Target minimum direct gap for HfSiC2 (P6_3mc): a scan over biaxial strain in the (0001) plane

At which biaxial strain in the (0001) plane does HfSiC2 (P6_3mc) have a minimum direct gap of 1.047 eV, to within 0.004 eV? We address this with PBEsol calculations in Quantum ESPRESSO. Structural relaxation was done separately, using PBE. Only the settings -0.8, 0, +0.8 and +1.6 % were available for the runs.

The starting point is 0 %. It gives 1.020 eV. The value falls short of the target. A second run at -0.8 % is needed to find the direction. It yields 0.991 eV.

By a linear estimate, the target lies at roughly +0.74 %. The run is made at +0.8 %, the nearest available setting. It returns 1.046 eV. The result falls within the tolerance. In total, the search took three runs.